**Finding the biaxial strain in the (010) plane for a target in-plane stress in GaCu4Ag2Sn (Amm2)**

For GaCu4Ag2Sn (Amm2), the in-plane stress depends on the biaxial strain in the (010) plane. This search finds the biaxial strain in the (010) plane that gives an in-plane stress of -0.5 GPa, within 0.1 GPa. The calculations are done with PBEsol in the unnamed plane-wave code. Runs are possible only at the following settings: -2, -1, +1 and +2 %.

The first run is at -2 %. It gives -1.5 GPa. The current value is too low. It is known that more stretching needs more tensile stress. The search therefore moves to +1 %, which gives 0.8 GPa. The last two results define a straight line. This line meets the target at about -0.7 %. The next run uses the nearest setting, -1 %, and gives -0.5 GPa. The target of -0.5 GPa is reached within the tolerance. The search stops after three runs.

Each run of the workflow has one row in the table below. The rows keep the order of the runs.

| strain (%) | in-plane stress (GPa) |
|---|---|
| -2 | -1.5 |
| 1 | 0.8 |
| -1 | -0.5 |